This section determines the strain along [010] under uniaxial stress for which the minimum direct gap of Zr3HfO8 (C2/m) is 3.604 eV within 0.009 eV. All runs use PBE in CP2K. Structural relaxation had been carried out beforehand with PBEsol. Runs are available at -4.5, -3, -1.5 and 0 % and at no intermediate or further settings.

The run at 0 % is the first and gives 3.698 eV. The first run used a setting at one end of the available range, and the result was too high. Only settings on one side are therefore left, and -3 % was run next. It gave 3.606 eV. Since this is close enough to 3.604 eV, the search is complete.